Calculations with PBE+D3(BJ), performed in the unnamed plane-wave code, are used to determine the number of layers at which the minimum direct gap of PtS2 (CdI2 type) equals 0.956 eV to within 0.050 eV. Within this study, a crystal can be evaluated at 1, 2, 3 and 4 layers only.

The initial setting is 3 layers. This gives 1.101 eV.
The result lies above the target. To establish which way to proceed, the calculation is repeated at 2 layers, with the result 1.211 eV.
As the value moved away from the target, the setting is changed in the opposite direction, to 4 layers. This yields 0.985 eV.
This agrees with the target of 0.956 eV within the tolerance, and the search ends after three runs.